Target: an estimated Vickers hardness of 12 GPa, within 1 GPa, among 10 crystals of space group Pm that contain nitrogen. Method: PET-MAD-S 1.6 in UPET, one candidate per run. The following values of mean nearest-neighbour distance come from earlier calculations on the candidates.

```
candidate    mean nearest-neighbour distance (Å)
Si4GeSnN8                                   1.76
AlGa5As3PN2                                 2.17
GaAl3N4                                     1.89
Al2Ga2P3N                                   2.15
AlGa5As3N3                                  2.12
AlGaIn2N4                                   1.96
Si5SnN8                                     1.75
AlGa5As3P2N                                 2.26
GaIn3N4                                     2.06
GaInAsN                                     2.18
```

Earlier results for crystals of space group Pm that contain nitrogen show that those with a larger mean nearest-neighbour distance mostly have a lower estimated Vickers hardness. This guides the choice of the next candidate.

Starting with Si5SnN8, the calculated estimated Vickers hardness is 14 GPa.

The value is too high. We move to a larger mean nearest-neighbour distance and take GaAl3N4 (1.89 Å), which gives 18 GPa.

GaAl3N4 takes the value further from the target, not closer, which shows that the mean nearest-neighbour distance is only part of the picture. The search carries on. Because the last result exceeds the target, AlGa5As3PN2 is taken next for its larger mean nearest-neighbour distance of 2.17 Å. Its result is 8 GPa.

A straight line through the last two results puts the target at a mean nearest-neighbour distance of about 2.06 Å. Of the remaining candidates, GaIn3N4 comes nearest (2.06 Å), and it gives 10 GPa.

Joining the last two results by a straight line gives a mean nearest-neighbour distance of roughly 1.95 Å for the target. The nearest candidate left is AlGaIn2N4 (1.96 Å), and it gives 12 GPa.

With this the search is complete. This crystal meets the target of 12 GPa within the tolerance.